This record addresses the following question: at which pressure does the density of SrCaZr2O6 (Imm2) reach 5.70 g/cm³, within 0.03 g/cm³? The answer is determined by calculations with LDA in VASP 6.6.1. Calculations are available only at the following settings: 0, 5, 10, 15 and 20 GPa.

The search begins at 0 GPa, where the result is 5.18 g/cm³. As pressure raises the density, and the value obtained so far was too low, the search continued with 5 GPa. The result was 5.32 g/cm³.

A linear estimate from the last two results places the target near 18.6 GPa. The closest setting, 20 GPa, gives 5.70 g/cm³. With this result the target of 5.70 g/cm³ is met within the tolerance, and the search ends.